The share of As replaced by P at which GaAlAs2 (P-4m2) reaches the target density

For GaAlAs2 (P-4m2), the density is to be brought to 3.58 g/cm³, within 0.08 g/cm³, by varying the share of As replaced by P. Calculations with GFN1-xTB in tblite supply the values. Calculations are available only at 0, 25, 50 and 75 %.

The search begins at 0 %, which gives 4.49 g/cm³. A value too high at the extreme setting leaves settings on one side only. Of these, 50 % comes next. Its result is 3.79 g/cm³.

A straight line through the last two runs reaches the target at about 65 %. The nearest available setting is 75 %, which gives 3.41 g/cm³. No available setting reaches the target of 3.58 g/cm³ within the tolerance. It lies between the results for the neighbouring settings 50 % and 75 %. The closer of these is 75 %, which gives 3.41 g/cm³. By linear interpolation, the target would be reached at about 64 %.